For Ca2GeO4 (I4/mmm), the strain along [110] under uniaxial stress is sought at which the minimum direct gap equals 11.212 eV within a tolerance of 0.005 eV. The minimum direct gap is calculated with LC-ωPBE using VASP. All calculations used structures that had previously been relaxed with HSE06. Calculations are available only at 0, +0.5, +1 and +1.5 %.

Initially, a run is made at 0 %. It returns 11.279 eV. A value that is too high at the very edge of the range leaves only one direction open. Accordingly, +1 % is tried next, with a result of 11.215 eV. The value is thus close enough to the target of 11.212 eV, and the search concludes.